The question is which strain along [010] under uniaxial stress brings the density of WMoO4 (Cmmm) to 8.376 g/cm³, with a tolerance of 0.009 g/cm³. It is answered with PBE calculations in VASP. No runs can be made at settings other than -1.5, -0.75, 0, +0.75 and +1.5 %.

Starting at 0 %, the result is 8.467 g/cm³. So far the result is too high. It is known that stretching a crystal usually lowers its density. This points to +0.75 % as the next setting, and it gives 8.422 g/cm³. The linear estimate from the last two runs is about +1.52 %. The closest setting that can be run is +1.5 %, and it gives 8.377 g/cm³. The value falls inside the tolerance, which ends the search.